Among 10 crystals that contain bismuth, I am looking for one with a band gap of 0.8 eV, within 0.1 eV. I calculate the band gap one candidate at a time with PBE in Quantum ESPRESSO 7.5. The crystal structures used here had already been relaxed with PBEsol before I ran these calculations.

The mean atomic mass of each candidate is already known and is listed below.

| candidate | structure | mean atomic mass (u) |
|---|---|---|
| Bi2SeCl2O | P-4m2 | 97.31 |
| AlFeBi2O6 | R-3 | 59.68 |
| BiFeO3 | R3m | 62.56 |
| Ba3SrBi2O9 | P-3m1 | 70.77 |
| LiZr2BiO6 | Pmm2 | 49.44 |
| Sc3BiO6 | R32 | 43.98 |
| Bi2SeO2 | I4/mmm | 105.79 |
| In6Au2Bi | P-3m1 | 143.54 |
| Lu2YBiO6 | P4/mmm | 74.38 |
| LiZr2BiSe6 | Pmm2 | 87.22 |

Earlier results for crystals that contain bismuth show that those with a higher mean atomic mass mostly have a smaller band gap, and I used this to guide my choice. First I calculated Ba3SrBi2O9, and the band gap is 0.3 eV. Since the result is too low, I moved to AlFeBi2O6, whose mean atomic mass is lower at 59.68 u. The result is 0.8 eV. This crystal is the one that matches the target of 0.8 eV, so the search is complete.